The aim of this search is to find the strain along [001] under uniaxial stress at which the mean nearest-neighbour distance of AgRh3B4 (Pmm2) reaches 2.070 Å, within 0.001 Å. Each run is a PBE calculation in GPAW. The set of settings for which runs can be carried out is fixed to 0, +0.5, +1 and +1.5 %.

A first run is made at 0 %. It gives 2.073 Å.

With the first run at the edge of the available settings already too high, the search can only continue in one direction. It proceeds to +1 %, where the result is 2.066 Å.

A linear estimate from the last two results places the target near +0.43 %. The next run is therefore at +0.5 %, the closest setting available, and it gives 2.070 Å.

The search is complete after three runs, because this value is within the tolerance.